# Selection by band gap among crystals that contain antimony

The 11 crystals that contain antimony are searched for a band gap of 3.713 eV, within 0.100 eV, by calculating one candidate at a time with LAK in VASP 6.6.1. All calculations use structures relaxed earlier with PBEsol.

The candidates, with their known mean atomic mass:

| candidate | mean atomic mass (u) |
|---|---|
| Al6SbAs2P3 (C2) | 43.87 |
| In3Bi2Sb (Pmm2) | 147.36 |
| GeSb2Se4 (I-4m2) | 90.29 |
| GaIn4SbAs4 (R3m) | 95.05 |
| SbAsTe2Se (Imm2) | 106.17 |
| Li2NbSbO6 (R3) | 32.45 |
| Ga3SbAs2 (P3m1) | 80.13 |
| AlGa2Sb2As (Imm2) | 80.81 |
| Ga5InSb5N (Pmm2) | 90.52 |
| Cs3Sb2Cl9 (P321) | 68.66 |
| Bi2Sb2Te3S3 (Cm) | 114.05 |

Earlier results for crystals that contain antimony show that a higher mean atomic mass mostly goes with a smaller band gap. This guides the choice among the candidates.

Starting with Al6SbAs2P3 gives 1.660 eV. To bring the value up, Li2NbSbO6 with a lower mean atomic mass (32.45 u) is calculated next: 3.713 eV. Li2NbSbO6 meets the target of 3.713 eV with 3.713 eV, after two runs.